Tuning the in-plane stress of CsRbCl8 (Pc) by biaxial strain in the (100) plane

The question is at which biaxial strain in the (100) plane the in-plane stress of CsRbCl8 (Pc) reaches -0.064 GPa, within 0.010 GPa. I answer it with MACE-MPA-0 calculations in MACE 0.3.16. I can run the calculation at -1.5, -0.75, +0.75 and +1.5 % and at no other setting.

At +1.5 % the result is 0.059 GPa. Status: the value is too high. From physics, more stretching needs more tensile stress. I therefore ran -0.75 % next, which returned -0.067 GPa. That meets the target within tolerance. I ended the search after two runs. Exactly -0.064 GPa would need about -0.696 %, interpolated between the runs.